This search covers 11 crystals that contain titanium. The target is a density of states near the Fermi level of 0.40 states/eV per atom, within 0.01 states/eV per atom. We run PBEsol in SIESTA 5.4.2 for one candidate at a time. The structures used here come from an earlier relaxation with r2SCAN, which is another method. For every candidate, the mean atomic mass is known in advance. Here it is.

\begin{tabular}{lr}
\hline
candidate & mean atomic mass (u) \\
\hline
LaTiAl2O6 (P4/mmm) & 33.7 \\
Ti5Al2C3 (R-3m) & 32.9 \\
Ti4TaC5 (R-3m) & 43.2 \\
Ba2TiVO6 (P4/mmm) & 46.9 \\
HfTiMo2Si4 (Pmm2) & 66.3 \\
TiV2C2 (R-3m) & 34.8 \\
TiAu (P4/nmm) & 122.4 \\
Zr2TiPdSi4 (Pm) & 56.1 \\
ZrTiN2 (C2/m) & 41.8 \\
Ti3MoN2 (Imm2) & 44.6 \\
TiTaNbN3 (P3m1) & 60.6 \\
\hline
\end{tabular}

We use a trend from earlier results. In crystals that contain titanium, a higher mean atomic mass usually comes with a higher density of states near the Fermi level. The search begins with TiAu, which gives 0.52 states/eV per atom. Too high. We move to a lower mean atomic mass and choose HfTiMo2Si4, whose mean atomic mass is 66.3 u. The result is 0.46 states/eV per atom. The result is too high. Next comes a crystal with a lower mean atomic mass. We take Zr2TiPdSi4 (56.1 u) and get 0.54 states/eV per atom. Against the rule of thumb, Zr2TiPdSi4 moves us away from the target. The mean atomic mass is clearly not all that counts. The search continues. Since the value was above the target, Ti5Al2C3 was tried next, with a lower mean atomic mass of 32.9 u. The result was 0.32 states/eV per atom. A straight line through the last two results puts the target at a mean atomic mass of about 41.3 u. Of the crystals left, ZrTiN2 comes nearest, with 41.8 u. It gives 0.40 states/eV per atom. So this crystal is the one we wanted. We stop.